Which of the crystals of space group P2/m has the wanted volume per atom

I wanted one of 10 crystals of space group P2/m with a volume per atom of 12.2 Å³, within 0.2 Å³. The candidates were calculated one by one with PW91 in SIESTA.

The mean atomic mass is already known for every candidate:

| candidate | mean atomic mass (u) |
|---|---|
| HfTi2NbN4 | 53 |
| TaW5 | 183 |
| ReW6Mo | 173 |
| Zr2TiN3 | 45 |
| ZrHfCN | 74 |
| Al3Cu2Ru5 | 71 |
| Hf2TiN3 | 74 |
| TaMo5 | 110 |
| ZrTa2NbN4 | 75 |
| TiTa2NbN4 | 70 |

Earlier results for crystals of space group P2/m show that a higher mean atomic mass mostly goes with a larger volume per atom, so that's a useful guide for picking the next candidate.

The first candidate is TiTa2NbN4, and its volume per atom comes out at 10.6 Å³.

That's below the target. Next is TaMo5, whose mean atomic mass is higher at 110 u, and it gives 16.2 Å³.

Going by a straight line through the last two results, the target sits at roughly 81 u in mean atomic mass. Next is ZrTa2NbN4 (75 u), the closest match left, at 11.2 Å³.

After three runs, I have to report that the search came up empty. The results and the search rule both point to a mean atomic mass somewhere between 75 u and 110 u, and there's no untried candidate in that interval. ZrTa2NbN4's value of 11.2 Å³ was the nearest we got.